Selecting from crystals of space group R-3m by minimum direct gap

Our target is a minimum direct gap of 2.016 eV, with a tolerance of 0.300 eV, somewhere among 11 crystals of space group R-3m. We calculate the candidates one by one with r2SCAN+D4 in VASP 6.6.1.

The table below lists the mean nearest-neighbour distance of every candidate, as known from earlier calculations.

```
candidate	mean nearest-neighbour distance (Å)
Bi2S3	2.78
LiHF2	1.35
NaHF2	1.42
Zn2Al3GaO8	1.92
NaInSe2	2.82
Bi2Se3	2.90
InAgO2	2.10
GaS	2.33
Sb2Se3	2.83
LiInSe2	2.77
GaAgO2	2.02
```

The search is guided by a trend seen in earlier results for crystals of space group R-3m. Those with a larger mean nearest-neighbour distance mostly have a smaller minimum direct gap.

Our first calculation, for LiInSe2, gives a minimum direct gap of 1.511 eV. The target lies above this result, so the search continues with GaS, which has a smaller mean nearest-neighbour distance of 2.33 Å. It yields 2.152 eV. Its result is within the tolerance, so the search stops here with this crystal as the answer.